Calculations with r2SCAN, done in GPAW, are used to find the share of S replaced by Se at which the lattice parameter a of Mo2TeS3 (single layer) comes to 3.293 Å, within a tolerance of 0.005 Å. For reference, the available settings are 0, 16.7, 66.7, 83.3 and 100 %, and no others.

We begin at 100 %, which gives 3.376 Å. A value above the target at the outermost setting leaves settings on one side only. The next, 83.3 %, yields 3.359 Å. A straight line through the last two runs reaches the target at about 18 %. The nearest available setting is 16.7 %, which gives 3.290 Å. This lies within the tolerance, so the search ends after three runs.

For reference, the runs above are collected below in the order they were made.

| share replaced (%) | a (Å) |
|---|---|
| 100 | 3.376 |
| 83.3 | 3.359 |
| 16.7 | 3.290 |